## Screening crystals that contain palladium by elastic constant C11

The aim is to find, among 14 crystals that contain palladium, one with an elastic constant C11 of 86 GPa, within 6 GPa. Candidates are calculated one by one with PET-OMat-S in UPET.

The volume per atom of every candidate is known from earlier calculations:

| candidate | structure | volume per atom (Å³) |
|---|---|---|
| Fe3Co2Pd | P4/mmm | 12.28 |
| CoCuPdSn | P3m1 | 16.74 |
| CoPdSe2 | R-3m | 18.59 |
| Al2PdSi2 | P-3m1 | 17.36 |
| PdMoSi2 | P4/mmm | 14.17 |
| NiPdGe | P3m1 | 14.07 |
| Ni9PdPt2 | P4/mmm | 12.07 |
| Li4In2CoPd | R3m | 15.59 |
| MgPd | CsCl type | 16.17 |
| CaZrPd6B | P4mm | 16.14 |
| LaPd2As2 | P4/mmm | 20.02 |
| MnFePd6 | Fm-3m | 14.87 |
| Cu3Pd | Cu3Au type | 12.77 |
| Pd4SiGe | P-6m2 | 14.88 |

The choice draws on earlier results for crystals that contain palladium: there, a larger volume per atom usually comes with a lower elastic constant C11. The first run, on Li4In2CoPd, yields 100 GPa. This is too high, so the next candidate has a larger volume per atom: MgPd, at 16.17 Å³. It gives 86 GPa. The search ends here. This crystal meets the target of 86 GPa.